Using Stillinger-Weber in LAMMPS 22 Jul 2025, I looked for the shear strain between [001] and [110] at which the mean nearest-neighbour distance of ZnCd3S4 (P-43m) equals 2.439 Å to within 0.001 Å. The settings available to me were limited to 0, +1.5, +3 and +4.5 %.

I began with +4.5 %, which gives 2.427 Å. Because I had started at an extreme setting and fallen short, there was only one direction left to go. I moved to +1.5 % and obtained 2.435 Å. Fitting a straight line to the last two runs points to about 0.0 %. The nearest setting, 0 %, gives 2.439 Å. This falls within the tolerance, and I stopped there.